## Target mean nearest-neighbour distance of HfTi8 (Amm2): search over biaxial strain in the (001) plane

The biaxial strain in the (001) plane at which the mean nearest-neighbour distance of HfTi8 (Amm2) comes to 2.6825 Å, within 0.0005 Å, is sought. Calculations were performed with PBEsol in VASP 6.6.1. No settings other than -1, 0, +1 and +2 % were considered in the calculations.

The first run, at 0 %, gives 2.6791 Å. The next run used +2 %, which gave 2.6839 Å. This setting was chosen on the side indicated by physics, since stretching a crystal usually moves its atoms apart and the preceding value was too low. By a linear estimate from the last two runs, the target lies at about +1.4 %. The run is made at the nearest available setting, +1 %, and gives 2.6827 Å. The deviation from the target is within the tolerance. The search was therefore closed.